### A search over films with (001) faces for a chosen value of electron affinity

Among 10 films with (001) faces, we look for one with an electron affinity of 3.86 eV, within 0.07 eV. The electron affinity is calculated with PBE in Quantum ESPRESSO for one candidate after another. Earlier calculations give the following values of band gap for the candidates.

```
candidate     crystal structure              film  band gap (eV)
Na4SnS4(001)            P-42_1c            10.5 Å           2.04
NbInO4(001)                P2/c             5.2 Å           2.53
Hg(001)                     bcc             5.7 Å           1.59
OsS2(001)                  Pa-3             5.7 Å           0.52
Sn(001)                 diamond  10.0 Å, H-capped           0.37
CsAgCl2(001)               Cmcm            11.6 Å           2.72
NaTaO3(001)                Pnma             8.3 Å           2.34
Al4GeO8(001)               C2/m            22.8 Å           1.93
BaWO4(001)               I4_1/a             9.7 Å           4.53
CdAs(001)                  Pbca             4.1 Å           1.06
```

A useful guide comes from earlier results for films with (001) faces. Those with a larger band gap mostly have a smaller electron affinity, so we pick candidates with this in mind.

We begin with OsS2(001), for which the calculation gives 4.41 eV.

Too high, then, and so the next candidate should have a larger band gap. We take Hg(001) (1.59 eV) and find 3.90 eV.

This is the crystal we were looking for, and the search ends here after two runs.